Finding the strain along [11-20] under uniaxial stress that gives NaNbO3 (R-3) a chosen transverse strain

Using PBE in the unnamed code, we search for the strain along [11-20] under uniaxial stress at which the transverse strain of NaNbO3 (R-3) comes to -0.6 %, allowing a deviation of 0.1 %. The setting must come from the list -2, -1, +1 and +2 %, as these are the only values at which a run is possible.

The search opens with a run at -2 %. It yields 0.7 %. The value so far is too high. Since a crystal that is stretched in one direction usually shrinks across it, the next run moves to -1 %, which gives 0.3 %. A linear estimate from the last two runs places the target near +1.2 %. We run at +1 %, the closest available setting, and obtain -0.3 %. From a linear estimate through the last two points, the target lies at about +2.0 %. At +2 %, the closest available setting, the calculation gives -0.6 %. The result is close enough to the target of -0.6 %, so no further run is needed.